Among 8 crystals that contain germanium, one with a minimum direct gap of 3.767 eV, within 0.100 eV, is wanted. The calculations are done with revPBE in Quantum ESPRESSO 7.5, candidate by candidate. The structures used here come from an earlier relaxation with PBE, not with the method of the present calculations. For every candidate, the mean atomic mass is already known. It is given in the following table.

\begin{tabular}{lr}
\hline
candidate & mean atomic mass (u) \\
\hline
SiGe2 (I-4m2) & 58 \\
Si2GeN4 (Pm) & 26 \\
Si3Ge3N8 (P-6) & 30 \\
GeO2 (P3\_121) & 35 \\
CsGeBr3 (R3m) & 89 \\
Ru4Si3Ge (R3) & 70 \\
Ga2SiGeO7 (Cm) & 32 \\
Si4GeSn (P3m1) & 51 \\
\hline
\end{tabular}

For crystals that contain germanium, a higher mean atomic mass has mostly gone together with a smaller minimum direct gap in earlier results, and this helps us decide which candidate to try.

The search starts with Ga2SiGeO7, which gives 2.641 eV. The value falls short of the target, so we go to a lower mean atomic mass. For Si2GeN4 (mean atomic mass 26 u), the result is 3.741 eV. With a result this close to 3.767 eV, this crystal is the answer, found after two runs.